# Finding the crystal among films that contain antimony with the wanted electron affinity

Which of these 10 films that contain antimony has an electron affinity of 3.891 eV, within 0.050 eV? We calculate the electron affinity one candidate at a time with PBE in GPAW. For the geometry, we relied on structures relaxed earlier with PBEsol.

The table below collects the band gap of each candidate, taken from earlier calculations.

```
candidate             crystal structure                    film  band gap (eV)
GaInSb2(11-20)                        –  9 Å, Sb at the surface            1.0
Ga2SbAs(10-10)                        –  8 Å, As at the surface            0.7
GaBSb2(11-20)                      P3m1                   7.9 Å            0.4
Sb2O3(001)                         Pccn                  10.8 Å            1.9
Al3Sb2As(11-20)                    P3m1                   4.2 Å            1.6
Sb2Te2Se(010)                      C2/m                   4.2 Å            1.3
Al3In3SbAs3P2(10-10)               P31m                   6.2 Å            0.9
Ga2InSb2As(11-20)                  P3m1                   4.3 Å            1.3
Al2Ga3Sb5(100)                     Imm2                   4.3 Å            1.2
K3Sb(0001)                     P6_3/mmc                  21.4 Å            0.5
```

We lean on earlier results for films that contain antimony, in which a larger band gap mostly goes together with a smaller electron affinity.

The search opens with Sb2O3(001). Its electron affinity is 3.110 eV. To bring the value up to the target, we chose a crystal with a smaller band gap, namely Sb2Te2Se(010) at 1.3 eV. The result is 3.248 eV. The value is too low, so we went for Al3In3SbAs3P2(10-10), which has a smaller band gap of 0.9 eV. It gives 4.285 eV. Going by a linear estimate from the last two results, the target lies at a band gap of about 1.1 eV. The best match left is Al2Ga3Sb5(100) at 1.2 eV, giving 3.502 eV. A straight line through the last two results puts the target at a band gap of about 1.1 eV. Of the candidates left, GaInSb2(11-20) comes closest, with 1.0 eV, and it gives 3.804 eV. We are stopping the search at this point. Based on what we have computed and on the rule we followed, the wanted band gap lies somewhere between 0.9 eV and 1.0 eV. None of the candidates still untried sits in that interval. For the record, GaInSb2(11-20)'s value of 3.804 eV was the closest we got.